For NaLaZr2O6 (Imm2), the goal is a band gap of 3.63 eV, with a tolerance of 0.01 eV. The setting to vary is the shear strain between [010] and [001], and each run is a revPBE calculation in SIESTA. Before these calculations, the crystal structures were relaxed with PBE. The available runs cover 0, +1.8, +3.6 and +5.4 % and nothing in between.

A first run at 0 % returns 3.71 eV. An extreme setting was tried first, and the result was too high. The settings on the far side of it do not exist, so the search turns to +1.8 %. This run gives 3.68 eV. A linear estimate from the last two results points to about +4.8 %. We run the nearest available setting, +5.4 %, and get 3.55 eV. The last two results, joined by a straight line, suggest about +3.2 %. At +3.6 %, the nearest setting on offer, the value is 3.63 eV. The value meets the target of 3.63 eV within the tolerance. The search is complete after four runs.